We seek the biaxial strain in the (001) plane at which HfTi3O8 (Cm) attains a density of 4.80 g/cm³ to within 0.01 g/cm³, determining it through PBEsol calculations in the unnamed plane-wave code. In practice this question can only be addressed at 0, +1.2, +2.4 and +3.6 %, since these are the only settings at which runs are possible.

A calculation at +1.2 % provides the starting value of 4.93 g/cm³.

The result so far was too high, and since stretching a crystal usually lowers its density, the next run used +2.4 %, which gave 4.87 g/cm³.

On a linear estimate the target lies at about +3.8 %, and at +3.6 %, the nearest setting available, one obtains 4.80 g/cm³.

This lies within the tolerance, and the search ended there.